The question: at which biaxial strain in the (10-10) plane does the density of AlIn3O6 (R3) reach 6.56 g/cm³, within 0.01 g/cm³? We answer it with PBE calculations in VASP 6.6.1. The setting is limited to a fixed set. It can take -3, -2, -1 and 0 %, and nothing in between.

Starting at 0 % gives 6.48 g/cm³.

So far the value is too low. Physics helps here: stretching a crystal usually lowers its density. The next run therefore uses −1 % and gives 6.56 g/cm³. That is close enough to 6.56 g/cm³. We stop here.